This section searches 13 crystals of four elements for an elastic constant C13 of 88.8 GPa within 5.0 GPa, calculating one candidate after another with SevenNet-l3i5 in SevenNet 0.13.0.

Values of volume per atom for the candidates, from earlier calculations:

| candidate | volume per atom (Å³) |
|---|---|
| La2TiRuO6 (P4/mmm) | 12.54 |
| CrFeCu2Sb2 (P4mm) | 16.30 |
| AlCoCuIr (P3m1) | 13.02 |
| Li2Zn2AgAu (P-6m2) | 16.17 |
| CoNiCu3Pt (P4mm) | 12.27 |
| Ba2SrHf3O9 (P4/mmm) | 14.63 |
| In6SbAs2P3 (P-4m2) | 29.13 |
| BaCaNb2O6 (P4/mmm) | 13.82 |
| TaCuAg2Te4 (P-42m) | 32.51 |
| BaCaRu2O6 (P4/mmm) | 12.72 |
| Cs3Ta2NbO9 (P-3m1) | 14.33 |
| Cs2Zn3N2O (P6/mmm) | 29.29 |
| Sr2TaAlO6 (P4/mcc) | 12.28 |

For crystals of four elements, earlier results indicate that the elastic constant C13 is mostly lower where the volume per atom is larger. The search uses this as a guide.

Calculation begins with AlCoCuIr, which gives 112.8 GPa. The result exceeds the target. The next candidate has a larger volume per atom: Li2Zn2AgAu (16.17 Å³), giving 34.9 GPa. A linear estimate gives about 13.99 Å³ for the volume per atom required. Among the candidates not yet calculated, BaCaNb2O6 is closest at 13.82 Å³. Its result is 87.7 GPa. With this result the crystal matches the target of 88.8 GPa within the tolerance, and the search stops.